The question addressed was at which biaxial strain in its plane the film height of ZrSeS (single layer) attains 3.05 Å, within 0.01 Å. It was answered by PBEsol calculations performed with GPAW. No runs can be carried out except at -1.6, -0.8, 0, +0.8 and +1.6 %.

The first run, at 0 %, gave 3.02 Å. The first value lies below the target. To establish which way to proceed, a second run was carried out at -0.8 %. The result was 3.05 Å. The target of 3.05 Å is thus met within the tolerance, and the search is ended after two runs.